**Matching a target maximum zone-centre phonon frequency without LO shift within crystals that contain cadmium**

11 crystals that contain cadmium are candidates. Target maximum zone-centre phonon frequency without LO shift: 182.37 cm⁻¹, within 8.00 cm⁻¹. Each is calculated in turn with PBEsol in VASP. The bulk modulus of each candidate is known from earlier calculations.

| candidate | structure | bulk modulus (GPa) |
|---|---|---|
| KCdSb | P4/nmm | 25 |
| KCdAs | P4/nmm | 30 |
| Cd3TeSeS | Imm2 | 51 |
| AlGaCdSe4 | I-4 | 37 |
| Cd3HgSe4 | P-43m | 52 |
| Zn3CdSe4 | Cm | 60 |
| ZnCd2Hg2S5 | Imm2 | 64 |
| CdF2 | fluorite | 110 |
| CdAg2SiS4 | I-42m | 69 |
| Cd3Se2S | I-4m2 | 55 |
| ZnCdAsI | R3m | 29 |

The choice is guided by earlier results for crystals that contain cadmium: where the bulk modulus is higher, the maximum zone-centre phonon frequency without LO shift is mostly higher.

Start with Zn3CdSe4. Its maximum zone-centre phonon frequency without LO shift is 215.69 cm⁻¹. This is too high, so a crystal with a lower bulk modulus is taken next: Cd3HgSe4, whose bulk modulus is 52 GPa. It gives 183.63 cm⁻¹. This is the crystal sought, found after two runs.